We seek the biaxial strain in its plane at which Sc2TeSe2 (single layer) has a band gap of 0.96 eV, to within 0.02 eV. The answer comes from PBEsol calculations run in the unnamed code. No settings other than 0, +1.2, +2.4 and +3.6 % can be run.

The search begins at +1.2 %, which yields 1.07 eV. The target lies below this value. A second run at 0 % is needed to see which way the value moves. It returns 0.95 eV. This result is within the tolerance. No further run is needed.